At which biaxial strain in the (001) plane does the volume per atom of SrTe (rock salt) come to 35.344 Å³? The tolerance is 0.100 Å³. To answer this, I ran PBEsol calculations in VASP. The set of possible settings is -1.6, -0.8, 0, +0.8 and +1.6 %, and no others can be run.

A first run is made at +1.6 %. It gives 37.196 Å³. So far the result is too high. Since stretching a crystal usually gives it more volume, the next setting should be 0 %. The run with 0 % gives 36.173 Å³. I drew a straight line through the last two results. It meets the target at about -1.30 %. The nearest setting is -1.6 %, which gives 35.160 Å³. The target lies between the results at -1.6 % and 0 %. So the next run is at -0.8 %, between them. It gives 35.665 Å³. The settings -1.6 % and -0.8 % are neighbours. The target of 35.344 Å³ lies between their results. Neither result is within the tolerance. The closest one is -1.6 %, with 35.160 Å³. A straight line between the two results reaches the target at about -1.31 %.

Here are all the runs in the order they were carried out.

```
strain (%),volume per atom (Å³)
1.6,37.196
0,36.173
-1.6,35.160
-0.8,35.665
```